Here is how I searched 17 crystals of two elements for a Young's modulus of 163 GPa, within 8 GPa. The runs used SevenNet-0 in SevenNet, one candidate at a time.

Earlier calculations give the mean nearest-neighbour distance for each candidate:

```
candidate           mean nearest-neighbour distance (Å)
Cu7Ir (P-6m2)                                      2.39
Nb2W3 (C2/m)                                       2.73
Ag5Au4 (I4/mmm)                                    2.93
GeC (zinc blende)                                  1.99
TiCu3 (Cu3Au type)                                 2.61
Hf2P (P-62m)                                       2.70
GaFe3 (Cu3Au type)                                 2.59
IrRu6 (P-3m1)                                      2.69
Ni5Cu3 (R-3m)                                      2.50
Hf5Cd (P-62m)                                      3.13
Al8Co3 (C2/m)                                      2.55
Ta3Au (Pm-3n)                                      2.70
NbMo (CsCl type)                                   2.81
AlRh (CsCl type)                                   2.60
TaN (I4_1md)                                       2.24
AlFe (CsCl type)                                   2.49
Al2Co (P-3m1)                                      2.44
```

I chose by mean nearest-neighbour distance. In earlier results for crystals of two elements, crystals with a larger mean nearest-neighbour distance mostly have a lower Young's modulus.

1. NbMo came first, with a result of 101 GPa.
2. The value was too low, so the next candidate needed a smaller mean nearest-neighbour distance. TiCu3 has 2.61 Å. Its result was 56 GPa.
3. That didn't follow the rule. The result for TiCu3 moved away from the target, so more than mean nearest-neighbour distance matters here. I kept going. As the value was too low, I moved to TaN, whose mean nearest-neighbour distance of 2.24 Å is smaller. It gave 388 GPa.
4. The last two results, on a straight line, call for a mean nearest-neighbour distance near 2.49 Å. Among the remaining crystals, AlFe is closest with 2.49 Å. Its result was 235 GPa.
5. Drawing a straight line through the last two points gives a mean nearest-neighbour distance of roughly 2.61 Å. AlRh, at 2.60 Å, is the nearest one left. It gave 146 GPa.
6. From the last two results, a linear estimate suggests a mean nearest-neighbour distance of about 2.58 Å. So I ran GaFe3, whose mean nearest-neighbour distance of 2.59 Å is closest. That gave 160 GPa.

This one fits, so I stopped here.